The question here is which biaxial strain in the (11-20) plane brings the minimum direct gap of LaCuO2 (R-3m) to 2.429 eV, within 0.010 eV. I ran PBEsol in the unnamed plane-wave code to find it. The available runs cover -3, -1.5, 0, +1.5 and +3 % and nothing in between.

My first calculation is at 0 %. It gives 2.387 eV. That is too low, and one run does not tell me which way to go, so I try +1.5 % next. It gives 2.424 eV. This result meets the target within the tolerance, and two runs were enough.